## Matching a wanted shear modulus within crystals of space group Fm-3m

Using MACE 0.3.16 with MACE-MPA-0, we calculate the shear modulus of 15 crystals of space group Fm-3m one by one until one comes to 73 GPa, within 4 GPa.

Earlier calculations already provide the mean nearest-neighbour distance for every candidate, listed here.

| candidate | mean nearest-neighbour distance (Å) |
|---|---|
| BaSrTi2O6 | 2.160 |
| Ba2ScNbSe6 | 2.801 |
| La2MnGa6 | 2.695 |
| AlFe6SnC2 | 2.065 |
| KLaHf2O6 | 2.232 |
| Ba2ZrRuO6 | 2.219 |
| Ca2OsH6 | 1.916 |
| Li6ZnCl8 | 2.541 |
| YScAl2O6 | 1.989 |
| CuAu7 | 2.912 |
| SrCaNb2O6 | 2.197 |
| KScTi2O6 | 2.091 |
| Li6FeCl8 | 2.541 |
| Ba2ZrTaO6 | 2.238 |
| FeCu7 | 2.578 |

For crystals of space group Fm-3m, earlier results link a larger mean nearest-neighbour distance to a lower shear modulus in most cases. Candidates are picked with this in mind.

The calculation for Ba2ZrRuO6, the first candidate, yields a shear modulus of 81 GPa. Too high. The next choice is Ba2ZrTaO6, whose mean nearest-neighbour distance of 2.238 Å is larger, and its result is 75 GPa. The result is close enough to 73 GPa, and this crystal completes the search.